Question: at which strain along [001] under uniaxial stress does the elastic constant C11 of Al2InBN4 (P-42m) reach 333.4 GPa, within 1.0 GPa? We answer this with PBEsol calculations in Quantum ESPRESSO 7.5. Runs can be done at -2, -1, 0, +1 and +2 % and nowhere else. Any answer has to come from one of these settings.

Starting point: 0 %. This gives 318.2 GPa. The result lies below the target. A second run at -2 % should show the direction. It gives 333.3 GPa. That is close enough to 333.4 GPa. We stop after two runs.